Matching a desired minimum direct gap across crystals that contain phosphorus

To find a crystal among 12 crystals that contain phosphorus with a minimum direct gap of 1.505 eV (within 0.040 eV), candidates were calculated one after another at the LDA level using CP2K. The table below gives the known mean atomic mass for all candidates.

```
candidate	structure	mean atomic mass (u)
Al4Sb2AsP	R3m	57.17
Ga4As3P	Pmm2	66.83
Al3AsP2	I-4m2	36.30
AlGa5P6	Pm	46.79
MgSiP2	I-42d	28.58
Al7SbAs5P	R3m	51.16
In3AsP2	Imm2	80.22
Al5GaAs2P4	Cm	39.86
Ga3InP4	P3m1	55.99
Al3P2N	I-4m2	26.15
AlGa3P4	R3m	45.01
GaIn2P3	Cm	65.38
```

Among crystals that contain phosphorus, a higher mean atomic mass has mostly gone with a smaller minimum direct gap in earlier results, and the choice of candidates is guided by this. The search starts with In3AsP2, which yields a minimum direct gap of 0.165 eV. With the result below the target, we turned to Al3AsP2, whose mean atomic mass of 36.30 u is lower, and found 1.793 eV. On a linear estimate, the target should be met at a mean atomic mass near 44.07 u. AlGa3P4, with a mean atomic mass of 45.01 u, is the nearest of the remaining crystals and gives 1.674 eV. On a linear estimate from the two most recent results, the target corresponds to a mean atomic mass near 57.38 u. The closest remaining candidate is Al4Sb2AsP, at 57.17 u. Its result is 0.564 eV. A linear estimate from the last two results places the target near a mean atomic mass of 46.86 u. The closest remaining candidate is AlGa5P6, with 46.79 u. It gives 1.485 eV. The search therefore ends with this crystal, which is the one that was sought.